**Finding the share of Pb replaced by Zn that gives PbSe (rock salt) a target reflectance at 589 nm**

The reflectance at 589 nm of PbSe (rock salt) should come to 51.7 %, within 0.4 %. Runs with PBEsol in GPAW search for the share of Pb replaced by Zn that gives it. Calculations can be done at 0, 25, 75 and 100 % and at no other settings.

At 0 %, the first run gives 58.2 %. Because the first run already sits at the end of the available range and its result is too high, the search continues on the one remaining side with 75 %, which yields 51.5 %. The result is within tolerance, which ends the search after two runs. By interpolation between runs, the value 51.7 % falls at about 72.8 %.